The pressure is varied for TiSnTe4 (P-3m1). The aim is a mean nearest-neighbour distance of 2.836 Å, with a tolerance of 0.003 Å. VASP computes each run with rev-vdW-DF2. The search is limited to the settings 0, 1.5, 3, 4.5 and 6 GPa.

At 3 GPa, the first run yields 2.848 Å.

The value so far is too high. We know that pressure usually brings the atoms closer together. The next setting is therefore 6 GPa. It gives 2.824 Å.

From the last two runs, a straight line gives about 4.5 GPa. We take 4.5 GPa, the nearest setting. It returns 2.835 Å.

This is close enough. The search is complete after three runs.

The next table gives each run from this solution in sequence.

| pressure (GPa) | mean nearest-neighbour distance (Å) |
|---|---|
| 3 | 2.848 |
| 6 | 2.824 |
| 4.5 | 2.835 |